Objective: a lattice parameter c of 8.36 Å ± 0.01 Å for Al2Os (I4/mmm), reached by adjusting the share of Os replaced by Ru. Method: PBEsol, run in VASP. No settings other than 0, 25, 50, 75 and 100 % can be run.

The first run, at 25 %, gives 8.33 Å. Too low. With one point the trend is unknown, so 50 % is tried next, giving 8.36 Å. This is within tolerance of the target, and the search ends.